## Picking a crystal with a set ionisation energy from films that contain arsenic

The question is which of 9 films that contain arsenic has an ionisation energy of 5.01 eV, within 0.03 eV. The ionisation energy is calculated with PBE in CP2K, one candidate at a time. Based on earlier calculations, the candidates have the following band gap:

```
candidate           crystal structure    film  band gap (eV)
In4As2PN(010)                      Cm  10.3 Å          0.493
Cd2AsCl(11-20)                   P3m1   6.7 Å          1.041
Ga5InAs6(010)                      Cm   6.2 Å          0.363
ZnSnAsP(010)                       Cc   8.2 Å          0.662
Al2GaAs2P(11-20)                 P3m1   4.0 Å          1.952
K2Sn2SbAs(11-20)                 P3m1   6.5 Å          0.536
Mg2As2O7(110)                    C2/m  10.3 Å          3.002
GaAlAs2(11-20)                    R3m   4.1 Å          1.762
Al3In2SbAs4(11-20)                R3m   4.3 Å          1.710
```

The choice is guided by a trend seen in earlier results for films that contain arsenic: a larger band gap mostly goes with a higher ionisation energy.

The first candidate is Al3In2SbAs4(11-20), and its ionisation energy comes out as 5.40 eV. Too high. Moving to a smaller band gap, the next candidate is Cd2AsCl(11-20) at 1.041 eV, giving 5.26 eV. To bring the value down, ZnSnAsP(010) is next, as its band gap is smaller (0.662 eV). The result is 5.01 eV. This crystal matches 5.01 eV within tolerance, which ends the search.